**Finding the biaxial strain in the (110) plane that gives TiSiC2 (P-4m2) a chosen band gap**

Let's find the biaxial strain in the (110) plane at which the band gap of TiSiC2 (P-4m2) hits 0.234 eV, within 0.005 eV. We use FLEUR MaX-R8.1 with revPBE for each run. These calculations use structures that were relaxed with a different method, PBEsol. The list of possible settings is short: -3, -2, -1 and 0 %. Nothing outside that list can be run.

A first run at -1 % gives 0.296 eV. The value is above the target, and one point doesn't show us the direction. A second run at 0 % gives 0.324 eV. The linear estimate from the last two runs is about -3.2 %. We take -3 %, the nearest setting we have, which gives 0.232 eV. This is close enough to 0.234 eV, and we can stop after three runs.